To determine at which biaxial strain in the (010) plane the volume per atom of Ti3GeO8 (Cmmm) comes to 9.836 Å³ (within 0.040 Å³), we performed a series of rigid-ion Morse calculations with LAMMPS 22 Jul 2025. Runs can be carried out only at -2.4, -1.2, 0, +1.2 and +2.4 %, with no intermediate settings.

The search starts at 0 % with a result of 10.192 Å³.

With the current value too high, the choice of the next setting follows from the fact that stretching a crystal usually gives it more volume. Accordingly, −1.2 % is calculated next and yields 10.017 Å³.

According to a linear estimate from the last two runs, the target is reached at about −2.4 %. At −2.4 %, the closest available setting, we find 9.845 Å³.

Since this is within the tolerance, the search is complete after three runs.